Using biaxial strain in the (001) plane to steer GaP (zinc blende) toward a chosen density

We look for the biaxial strain in the (001) plane that brings the density of GaP (zinc blende) to 3.90 g/cm³, within 0.01 g/cm³, calculating each setting with PBE in CP2K. The settings available for the runs are 0, +0.8, +1.6 and +2.4 %, and no others.

The first run, at 0 %, gives 3.97 g/cm³. Because stretching a crystal usually lowers its density and the current value is too high, the next setting to try is +0.8 %. This yields 3.94 g/cm³. A straight line through the last two runs reaches the target at about +1.87 %. The nearest available setting is +1.6 %, which gives 3.90 g/cm³. This is within the tolerance, so the search ends here.

The runs described above are summarized below in the order they were performed.

```
strain (%)  density (g/cm³)
0                      3.97
0.8                    3.94
1.6                    3.90
```